### Finding the compressive stress along x that gives TiO2 (anatase) its wanted volume per atom

The aim is to find the compressive stress along x at which TiO2 (anatase) attains a volume per atom of 11.45 Å³, to within 0.01 Å³. Calculations with r2SCAN in the unnamed plane-wave code provide the answer. We restrict the runs to -5, 0, 1 and 2 GPa, and no intermediate settings are computed.

A first run at 0 GPa returns 11.41 Å³. The value lies below the target. One run alone does not reveal the direction, so we try 2 GPa next and obtain 11.39 Å³. A straight line through the last two runs reaches the target at about -4.0 GPa. The nearest available setting is -5 GPa, and it gives 11.47 Å³. Neither -5 GPa nor 0 GPa brings the result within the tolerance, although the target of 11.45 Å³ lies between their values. The search therefore reports -5 GPa as the closest, with 11.47 Å³, and estimates from a straight line between the two that the target lies at about -3.3 GPa.

The runs discussed above appear in order in the following table.

```
stress (GPa)  volume per atom (Å³)
0                            11.41
2                            11.39
-5                           11.47
```